Task: find the biaxial strain in the (001) plane that gives AlInAsP (Pmm2) a density of 4.27 g/cm³, within 0.01 g/cm³. The answer comes from PET-MAD-S 1.6+D3(BJ) calculations done in UPET 0.3.1. A run can be set up at -1.2, 0, +1.2 and +2.4 %, but not at any other setting.

A first run at 0 % gives 4.31 g/cm³. The current result is too high, and stretching a crystal usually lowers its density. The search therefore continues with +2.4 %, which gives 4.22 g/cm³. A linear estimate from the last two runs points to about +1.1 %. The closest setting on offer is +1.2 %. It gives 4.26 g/cm³. This is within the tolerance, and the search ends after three runs.